# Searching among crystals that contain indium for a given volume per atom

Which of 11 crystals that contain indium reaches a volume per atom of 27.8 Å³, within 0.7 Å³? To answer this, the volume per atom is calculated with rev-vdW-DF2 in VASP 6.6.1, one candidate after another.

The search can draw on the mean atomic mass, known for every candidate and set out in the table below.

| candidate | structure | mean atomic mass (u) |
|---|---|---|
| InGe2SbS5 | R3m | 60.2 |
| GaIn2BN4 | Pmm2 | 45.8 |
| InAgSe2 | I-42d | 95.2 |
| InB2AsN2 | P3m1 | 39.9 |
| In3SbTe6 | R3m | 123.2 |
| Zn3In2S6 | P3m1 | 56.2 |
| InSe | P6_3/mmc | 96.9 |
| In4IN | P3m1 | 100.0 |
| InAuH4 | Cmmm | 52.6 |
| In5Cu2Ag5 | P3m1 | 103.4 |
| Hf2InN | P6_3/mmc | 121.5 |

Earlier results for crystals that contain indium show that those with a higher mean atomic mass mostly have a larger volume per atom, and this trend guides the choice of candidates. The search begins with InGe2SbS5, whose volume per atom comes out as 22.5 Å³. Since this is too low, a crystal with a higher mean atomic mass is taken next: InAgSe2, with a mean atomic mass of 95.2 u, which gives 28.3 Å³. This crystal thus meets the target of 27.8 Å³, which concludes the search.